# Search over strain along [100] under uniaxial stress for a wanted volume per atom of CuPt (P4mm)

Using VASP 6.6.1 with LDA, the search determines the strain along [100] under uniaxial stress at which the volume per atom of CuPt (P4mm) equals 12.920 Å³, within a tolerance of 0.006 Å³. Runs are possible only at the following settings: -4.5, -3, -1.5 and 0 %.

A first calculation at 0 % yields 12.952 Å³. It is known that stretching a crystal usually gives it more volume. With the value so far too high, the workflow continues on the side this indicates and calculates −3 %, which yields 12.882 Å³. From the last two points, a linear estimate places the target at roughly −1.4 %. The run at −1.5 %, the closest setting on offer, returns 12.921 Å³. The value is close enough to the target, and the workflow ends the search at this point.